Calculations with MACE-MPA-0+D3(BJ) in MACE were run to find the biaxial strain in the (100) plane that brought the in-plane stress of MgZnCl4 (C2/m) to −1.518 GPa within 0.200 GPa. The calculations could be set up at -1.6, -0.8, +0.8 and +1.6 % and at no other settings.

The first run, at +1.6 %, gave 1.426 GPa.

It was known that more stretching needs more tensile stress. As the current value was too high, the search moved to −0.8 %, which gave −0.802 GPa.

A straight-line estimate through the last two results gave roughly −1.57 %. Rounded to the nearest available setting, −1.6 %, this yielded −1.649 GPa.

That value lay within the tolerance, and the search was closed.